**Which of the crystals that contain zinc reaches a wanted band gap**

Which of 15 crystals that contain zinc has a band gap of 1.4 eV, within 0.1 eV? I calculate the band gap with LDA in GPAW, one candidate at a time. I used structures that had been relaxed beforehand with r2SCAN. The table gives the known mean atomic mass of each candidate.

```
candidate,structure,mean atomic mass (u)
ZnAl4CdO8,F-43m,30
Zn6Bi3As,R-3m,109
ZnAlAsS,R3m,50
ZnS,P6_3mc,49
LiZnN,half-Heusler,29
ZnPbSeS,P3m1,96
ZnWSe4,Pnc2,94
ZnO,zinc blende,41
Zn2Cd2TeSeS2,Amm2,78
ZnSnO2,Imma,54
ZnSnSe2,P4/mmm,86
MgZnO2,P-6m2,30
MgZnPI,Pmm2,62
HfZn3Al3,R-3m,65
ZnGa4CdO8,F-43m,42
```

For crystals that contain zinc, a higher mean atomic mass has mostly gone with a smaller band gap in earlier results, and this guided my choice. I start with ZnAl4CdO8, whose band gap comes out at 3.2 eV. Since the value is above the target, I choose Zn2Cd2TeSeS2, whose mean atomic mass is higher at 78 u. Its result is 0.4 eV. A linear estimate gives a mean atomic mass of about 61 u. The nearest remaining candidate is MgZnPI with 62 u, and its result is 1.4 eV. With this result, the search is complete. This is the crystal I was after.